Target Young's modulus of InAs (zinc blende): search over share of As replaced by P

At which share of As replaced by P does the Young's modulus of InAs (zinc blende) reach 70 GPa, within 1 GPa? This is determined by calculations with MACE-MPA-0 in MACE. No settings other than 0, 25, 50, 75 and 100 % were considered in the calculations.

The search is started at 25 %, where 60 GPa is obtained. As the value is too low and a single run gives no direction, a further run at 0 % is required. It gives 54 GPa. The last two runs, joined by a straight line, place the target at about 67 %. At 75 %, the nearest setting available, 70 GPa is obtained. The target 70 GPa is thereby reached within the tolerance, and no further runs were made.